The aim is to find which of 14 crystals that contain indium has an effective electron mass of 0.436 mₑ, to within 0.020 mₑ. The effective electron mass is calculated for one candidate at a time with GLLB-SC in GPAW. Before these calculations, the structures had been relaxed using r2SCAN. For reference, the table below lists the band gap of every candidate from previous calculations.

| candidate | band gap (eV) |
|---|---|
| Al2GaInO6 (R3) | 5.7 |
| Al2GaInP4 (Pm) | 2.5 |
| Na3InF6 (Fm-3m) | 9.8 |
| InBr (Cmcm) | 1.9 |
| RbIn2AgBr8 (P-1) | 2.2 |
| Al2In2AsP3 (Amm2) | 2.4 |
| In2Sn2O7 (Fd-3m) | 2.1 |
| Ga2InP3 (P3m1) | 1.8 |
| GaInCdSe4 (I-4) | 2.2 |
| Sr2VInO6 (Fm-3m) | 3.2 |
| AlIn3N4 (C2/m) | 1.4 |
| In2O3 (Fdd2) | 2.2 |
| Al3InAs2P2 (Pmm2) | 2.1 |
| GaInSeS (Pmn2_1) | 2.5 |

The choice is guided by earlier results for crystals that contain indium: in these, the effective electron mass is mostly larger where the band gap is larger. The search starts with Al2In2AsP3, which gives 0.318 mₑ. Too low, so GaInSeS is chosen next for its larger band gap of 2.5 eV. Its result is 0.443 mₑ. That matches the target of 0.436 mₑ, and the search stops after two runs.